Which of 10 films that contain molybdenum has a net spin moment per atom of 0.429 μB, within 0.030 μB? The net spin moment per atom was calculated with PBEsol in VASP, one candidate at a time.

Earlier calculations give the following values of density of states near the Fermi level for the candidates.

```
candidate,crystal structure,film,DOS within 0.2 eV of the Fermi level (states/eV per atom)
Fe2MoB4(001),Immm,6.2 Å,0.58
Fe7Mo2(001),–,"13 Å, Mo at the surface",1.02
Co3Mo(111),Cu3Au type,6.1 Å,1.32
FeMo2(11-20),CdI2 type,6.5 Å,1.02
V3Mo3Se2O10(010),–,"10 Å, Se at the surface",0.78
CoPt2Mo(110),–,"8 Å, Mo at the surface",0.99
Li2VMoO4(010),C2/m,6.9 Å,0.26
FePt2Mo(110),P4/mmm,5.7 Å,0.97
Co5Mo4Si6(110),–,"9 Å, Mo at the surface",0.94
CrMo3C2N2(11-20),P-3m1,4.2 Å,0.73
```

For films that contain molybdenum, previous calculations suggest a simple rule: where the density of states near the Fermi level is higher, the net spin moment per atom is mostly larger. The next candidate is picked accordingly. First in line is Fe7Mo2(001). Its net spin moment per atom is 1.641 μB. The result lies above the target. We therefore moved to a lower density of states near the Fermi level and tried Li2VMoO4(010) (0.26 states/eV per atom), which gives 0.046 μB. Too low, so we looked for a higher density of states near the Fermi level. The choice is Fe2MoB4(001), whose density of states near the Fermi level is 0.58 states/eV per atom, and the result is 0.449 μB. That matches the target of 0.429 μB, and the search ends with this crystal.